Goal: one of 11 films with (100) faces with a minimum direct gap of 1.535 eV, within 0.080 eV. Candidates are calculated singly with r2SCAN in VASP.

The mean nearest-neighbour distance of each candidate is known from earlier calculations and is listed below.

| candidate | crystal structure | film | mean nearest-neighbour distance (Å) |
|---|---|---|---|
| CsCSN(100) | Pnma | 4.1 Å | 1.770 |
| GeSnO4(100) | I-4m2 | 7.8 Å | 1.885 |
| AlGa4Sb5(100) | Imm2 | 6.5 Å | 2.653 |
| CdHgS2(100) | Pmn2_1 | 4.2 Å | 2.461 |
| Al2B3As5(100) | C2 | 8.2 Å | 2.178 |
| NaMgSb(100) | P4/nmm | 11.5 Å | 2.923 |
| Mg2SeS(100) | Pmmn | 9.4 Å | 2.537 |
| Ga5As4P(100) | Imm2 | 7.9 Å | 2.394 |
| Ga2In3P5(100) | C2 | 18.0 Å | 2.422 |
| SnPbTeSe(100) | P4/nmm | 4.4 Å | 2.894 |
| Zn5SeS4(100) | Imm2 | 5.7 Å | 2.288 |

Earlier results for films with (100) faces show that those with a larger mean nearest-neighbour distance mostly have a smaller value of minimum direct gap. I use this to choose the next candidate. My first run is for NaMgSb(100), and the result is 1.333 eV. That is too low, so I take a crystal with a smaller mean nearest-neighbour distance next: SnPbTeSe(100), whose mean nearest-neighbour distance is 2.894 Å. It gives 1.460 eV. This is the crystal I was looking for, so the search ends here.